Finding the thickness of a film with (101) faces that gives Co2NiSi6 (I4/mmm) a chosen density of states near the Fermi level

We want to find the thickness of a film with (101) faces at which Co2NiSi6 (I4/mmm) has a density of states near the Fermi level of 0.38 states/eV per atom, with a tolerance of 0.01 states/eV per atom. To do this, we run PBE calculations in Quantum ESPRESSO at several settings. Runs were not possible at arbitrary settings. We could use 3.7, 7.4, 11.1 and 14.8 Å and no others.

Our first calculation is at 7.4 Å. The result is 0.46 states/eV per atom. The result lies above the target, but from a single run the right direction is unknown. A run at 14.8 Å gives 0.35 states/eV per atom.

The results at 7.4 Å and 14.8 Å bracket the target. A run at 11.1 Å, between the two, gives 0.38 states/eV per atom. This result meets the target within the tolerance, so we stopped the search at this point.